## Ta2O5 (Cmmm): setting the volume per atom by strain along [010] under uniaxial stress

For Ta2O5 (Cmmm), the strain along [010] under uniaxial stress is varied until the volume per atom reaches 13.885 Å³, within 0.007 Å³. Each value comes from PBEsol in GPAW 26.7.0. Settings available for runs: 0, +0.8, +1.6 and +2.4 %. Intermediate values are not covered.

We start at +2.4 % and obtain 13.977 Å³.
The current result is too high, and stretching a crystal usually gives it more volume. The search therefore moves to +0.8 % and obtains 13.886 Å³.
This is within the tolerance, so the search ends.